The task is to find the share of Ir replaced by Ni that gives Ir (fcc) a mean nearest-neighbour distance of 2.453 Å, to within 0.010 Å. The mean nearest-neighbour distance is calculated with PBEsol in Quantum ESPRESSO. Calculations can be run only at the settings 0, 25, 50 and 100 %.

A first calculation at 50 % gives 2.568 Å. This is too high. One run does not show which way to go, so a second run follows at 100 %. It gives 2.448 Å.

This lies within the tolerance. The search ends here. An interpolation between the runs places the exact value of 2.453 Å near 97.9 %.